Among 11 crystals of space group I-42m, one with a formation energy of -2.74 eV/atom, within 0.09 eV/atom, is sought. Calculations with MACE-MPA-0 in MACE are run one candidate at a time. We start from known values of the volume per atom. Earlier calculations give them for all candidates, as listed below.

\begin{tabular}{lr}
\hline
candidate & volume per atom (Å³) \\
\hline
Al4Sb3P & 27.11 \\
Mg2ScCuS4 & 22.32 \\
TiMnCu2S4 & 19.58 \\
Li2CoSnS4 & 21.07 \\
Zr2GeSnO8 & 11.27 \\
LiHf2BiO6 & 13.28 \\
ScTi2AuO6 & 11.14 \\
Zr2HfSnO8 & 11.70 \\
RbYSn2O6 & 13.52 \\
CaZr2PbO6 & 14.11 \\
ScAl2BiO6 & 10.38 \\
\hline
\end{tabular}

For crystals of space group I-42m, earlier results link the volume per atom and the formation energy. A larger volume per atom mostly means a higher formation energy. The choice of candidates follows this rule. The first candidate is TiMnCu2S4. Its formation energy comes out at -0.72 eV/atom. The value exceeds the target. ScTi2AuO6, whose volume per atom is smaller at 11.14 Å³, is calculated next. It gives -2.54 eV/atom. This is too high, so the next candidate has a smaller volume per atom: ScAl2BiO6, with 10.38 Å³. It gives -2.70 eV/atom. This is the crystal we were looking for. No more candidates are needed.